Runs with PBEsol in Quantum ESPRESSO 7.5 are used to find the strain along [0001] under uniaxial stress at which AlInAs2 (R3m) has a band gap of 0.56 eV, to within 0.01 eV. Calculations are available only at the following settings: -3, -2, -1 and 0 %.

A first calculation at -2 % gives 0.61 eV.

The value is too high. As a single run gives no direction, a second is made at -3 %, giving 0.67 eV.

Drawing a straight line through the last two results gives about -1.2 % for the target. The run is made at -1 %, the nearest available setting, and yields 0.55 eV.

As this falls within the tolerance, the search is complete.